**Searching among crystals that contain lithium for a chosen minimum direct gap**

We seek a crystal with a minimum direct gap of 3.21 eV, within 0.20 eV, among 14 crystals that contain lithium. Each candidate is calculated in turn with PBE0, using VASP 6.6.1. The atomic positions and cell shapes had been optimised with PBEsol in advance.

The table below lists the candidates together with their mean atomic mass, which is already known.

```
candidate      structure  mean atomic mass (u)
BaLiTeF           P4/nmm                 72.72
LiBr           rock salt                 43.42
NaLiHgTe2          P-4m2                 97.14
LiAgS2              Pnnm                 44.73
LiRuN             P6_3mc                 40.67
LiI             wurtzite                 66.92
LiZr2BiSe6          Pmm2                 87.22
Li2NbBiO6             R3                 41.18
LiSe3I              P6_3                 74.15
Na6LiAgS4           C2/m                 31.75
Li3BiSe3             R3c                 66.67
Li6MgCl8           Fm-3m                 23.30
Li2O        antifluorite                  9.96
LiAl4Cu3O8            C2                 27.09
```

For crystals that contain lithium, the minimum direct gap has mostly decreased as the mean atomic mass increased in earlier results. The choice of the next candidate follows this pattern. The calculation begins with Li2O and yields 7.84 eV. The target lies below this value. The next crystal should have a higher mean atomic mass, and LiI, at 66.92 u, is chosen. Its result is 6.15 eV. This result is too high. A crystal with a higher mean atomic mass is taken next. This is NaLiHgTe2, with a mean atomic mass of 97.14 u, and it gives 1.80 eV. The last two results define a straight line that meets the target at a mean atomic mass near 87.34 u. The candidate LiZr2BiSe6, with 87.22 u, comes closest. The calculation gives 2.39 eV. A linear estimate from the last two results places the target near a mean atomic mass of 73.43 u. The closest remaining candidate is BaLiTeF, at 72.72 u. Its result is 4.11 eV. A straight line through the last two results puts the target at a mean atomic mass of about 80.31 u. Of the remaining candidates, LiSe3I comes nearest, with 74.15 u. It gives 2.98 eV. The search ends without a match. The results so far and the rule that guided the search put the mean atomic mass of the wanted crystal between 72.72 u and 74.15 u. None of the untried candidates falls in that range. The closest result was that of LiSe3I, at 2.98 eV.